The question is at which number of layers the band gap of Ga2SeS (P3m1) reaches 1.61 eV, to within 0.05 eV. We answer it by calculation with PBE+D3 in SIESTA. Before these calculations, the structures had been relaxed with a different method, r2SCAN+D3(BJ). We should keep in mind that runs can only be made at the following settings: 1, 2, 3 and 4 layers.

We begin at 2 layers and obtain 1.91 eV. That is too high, and from one run we cannot tell which way to go. So we try 1 layer as well, which gives 2.42 eV. We moved further from the target with that step. At 3 layers, on the opposite side, the result is 1.64 eV. With this the target of 1.61 eV is reached within the tolerance, and the search ends after three runs.